The task: find, among 12 point defects in crystals that contain silicon, a crystal whose substitution energy is 0.75 eV within 0.10 eV. We run PBEsol in VASP, one candidate at a time. Earlier calculations give the change in volume per atom of each candidate. The table below lists them.

```
candidate  crystal structure                                                               defect  change in volume (%)
TiTaSi4                 Amm2                                            W-doped, cell of 30 atoms                −0.504
PdSi                    Pnma                                           Ag-doped, cell of 32 atoms                 0.776
ZnSiH2O4                  Pm                                           Sb-doped, cell of 32 atoms                 7.933
SiGeO4                   I-4                                           Ga-doped, cell of 30 atoms                 2.261
Hf2MoSiC4               P3m1                                            B-doped, cell of 32 atoms                 0.796
Pt2Si                   Fmmm  Fe-doped, +1.2% biaxial strain in the (110) plane, cell of 24 atoms                −0.377
CoNiSi2                 Pmmm  Ir-doped, −3.6% biaxial strain in the (100) plane, cell of 32 atoms                 2.499
LaCu2Si2              I4/mmm                                           Ga-doped, cell of 25 atoms                 0.764
Zr4Co7Si6              Im-3m                                           Hf-doped, cell of 34 atoms                −0.217
Si5GeSnC5               P3m1                                           Sb-doped, cell of 36 atoms                 2.671
Si3Sn3N8                 P-6                                            C-doped, cell of 28 atoms                 1.640
V3Si                   Pm-3n                                           Mo-doped, cell of 32 atoms                 0.594
```

We can use what is known for point defects in crystals that contain silicon. In earlier results, those with a larger change in volume per atom mostly had a higher substitution energy, so that is how we pick.

Starting with Ga-doped SiGeO4, we get 2.29 eV. That is too high, so the next pick has a smaller change in volume per atom: Hf-doped Zr4Co7Si6, at −0.217 %. It gives −0.01 eV. A linear estimate through the last two points suggests a change in volume per atom near 0.602 %. Mo-doped V3Si, with 0.594 %, is the nearest candidate left, and it gives −0.06 eV. Mo-doped V3Si went the wrong way despite its change in volume per atom. So change in volume per atom alone does not decide it, and the search goes on. Since that is too low, we choose C-doped Si3Sn3N8, with a larger change in volume per atom of 1.640 %, and obtain 3.68 eV. A straight line through the last two results puts the target at a change in volume per atom of about 0.821 %. The nearest remaining candidate is B-doped Hf2MoSiC4, at 0.796 %, and it gives 0.70 eV. This is the crystal we were after, found after five runs.